# A target bulk modulus among crystals of space group R3

Our target is a bulk modulus of 124.05 GPa, within 3.00 GPa, among 8 crystals of space group R3. The bulk modulus is calculated one crystal at a time with PBEsol in CP2K 2026.2. For reference, these are the volumes per atom of the candidates from earlier calculations.

```
candidate,volume per atom (Å³)
LiTa2AgO6,11.37
CaCdSn2O6,13.64
Sc3AlO6,10.77
LuTaPb2O6,15.15
AlGaIn2O6,11.06
Zn2GeSnO6,10.91
AlIn3O6,11.76
Ge7Te6Se,26.70
```

Earlier results for crystals of space group R3 show that those with a larger volume per atom mostly have a lower bulk modulus. We use this to guide the choice. First up is LuTaPb2O6, with a bulk modulus of 108.57 GPa. That is too low, so next we take a crystal with a smaller volume per atom: CaCdSn2O6, whose volume per atom is 13.64 Å³. It gives 124.84 GPa. This is the crystal we were looking for, found after two runs.